I wanted to find the biaxial strain in the (001) plane at which Cr3GaN (Pm-3m) had a volume per atom of 10.81 Å³, to within 0.02 Å³, and ran SevenNet-0 calculations in SevenNet 0.13.0 to find it. The set of settings open to calculation was -3.6, -2.4, -1.2 and 0 %, and nothing else.

At 0 %, the first result was 11.21 Å³. Since stretching a crystal usually gives it more volume and the current value was too high, the next run went to -2.4 %. That run gave 10.92 Å³. Drawing a straight line through the last two results put the target at roughly -3.3 %, so I ran the closest available setting, -3.6 %. It gave 10.80 Å³. With that run inside the tolerance, the search was complete after three runs.

The runs described above, in the order they were made, were as follows:

| strain (%) | volume per atom (Å³) |
|---|---|
| 0 | 11.21 |
| -2.4 | 10.92 |
| -3.6 | 10.80 |